A screen of crystals that contain rhodium for a chosen density

We search 9 crystals that contain rhodium for a density of 4.5 g/cm³, within 0.1 g/cm³, and calculate the density for one candidate at a time with SevenNet-l3i5 in SevenNet 0.13.0.

We already know the mean atomic mass of all candidates, as the following table shows.

| candidate | mean atomic mass (u) |
|---|---|
| EuAl9PdRh (P-6m2) | 50.34 |
| Fe3Rh3Si2Ge (P-6) | 67.23 |
| Ti2Al5Cu2Rh5 (P4mm) | 62.31 |
| Al2RhRu (Pm) | 64.49 |
| LaRh3B (Pm-3m) | 91.69 |
| NbRh (Pmma) | 97.91 |
| YRh (CsCl type) | 95.91 |
| RhRu5 (P-3m1) | 101.38 |
| Al2PtRh (P4/mmm) | 87.99 |

Earlier results for crystals that contain rhodium show that those with a higher mean atomic mass mostly have a higher density. I use this to guide the choice.

For the first candidate, LaRh3B, we obtain 9.6 g/cm³. Because the result is too high, we move to a lower mean atomic mass and choose EuAl9PdRh (50.34 u). Its result is 4.4 g/cm³. This matches 4.5 g/cm³ within the tolerance, so the search ends here after two runs.